We used Quantum ESPRESSO 7.5 with PBE to work out which pressure gave SrRuO3 (cubic perovskite) a density of 6.347 g/cm³, allowing 0.020 g/cm³ either way. Only the settings 0, 3, 6 and 12 GPa are admissible for the calculations.

Our first try was at 3 GPa, which came out at 6.390 g/cm³. At this point the value was too high. We knew that pressure raises the density, so we moved to 0 GPa, which gave 6.271 g/cm³. No available setting gave a result within the tolerance of the target. The two neighbours 0 GPa and 3 GPa straddled 6.347 g/cm³, and 3 GPa was the closer of them, with 6.390 g/cm³. A straight line through both results crossed the target near 1.9 GPa.